Calculations with HSE06 in VASP 6.6.1 are made for one candidate after another, to find which of 11 films with (100) faces has an ionisation energy of 5.056 eV within 0.060 eV. The structures used were those relaxed previously with r2SCAN, a separate method.

Values of band gap from prior calculations are available for all candidates:

| candidate | crystal structure | film | band gap (eV) |
|---|---|---|---|
| AlGa4Sb5(100) | Imm2 | 6.5 Å | 0.6 |
| Sr2Ca2BiSbO(100) | I4mm | 9.5 Å | 0.5 |
| Sn4PbTe4Se(100) | I4/mmm | 8.8 Å | 0.9 |
| Ge(100) | P4_32_12 | 5.9 Å, H-capped | 2.0 |
| GaInAs2(100) | Pmn2_1 | 16.5 Å | 1.4 |
| ThSeO(100) | P4/nmm | 6.0 Å | 2.9 |
| Sc2GeTe4(100) | I-4m2 | 8.8 Å | 1.2 |
| YSc4N5(100) | I4/m | 14.4 Å | 1.2 |
| P3N5(100) | Imm2 | 3.9 Å | 0.5 |
| Al4GaSb5(100) | Imm2 | 4.4 Å | 2.0 |
| Zn2AgBO4(100) | I-42m | 7.1 Å | 2.1 |

Within films with (100) faces, earlier data show that crystals with a larger band gap mostly also have a higher ionisation energy. This is used to direct the search.

The calculation for ThSeO(100), the first candidate, gives an ionisation energy of 5.172 eV. The value lies above the target. The next candidate has a smaller band gap: Zn2AgBO4(100), at 2.1 eV, which gives 7.364 eV. The result for Zn2AgBO4(100) moved away from the target, contrary to the rule of thumb. The band gap therefore does not decide the matter alone. The search continues. As the value is above the target, Sr2Ca2BiSbO(100) is tried next, having a smaller band gap (0.5 eV). It yields 2.856 eV. A linear estimate places the target at a band gap of about 1.3 eV. Among the remaining candidates, GaInAs2(100) is nearest with 1.4 eV, and its result is 5.262 eV. This is too high, so a crystal with a smaller band gap is taken next: Sc2GeTe4(100), whose band gap is 1.2 eV. It gives 5.021 eV. This matches the target of 5.056 eV within the tolerance, so the search is complete.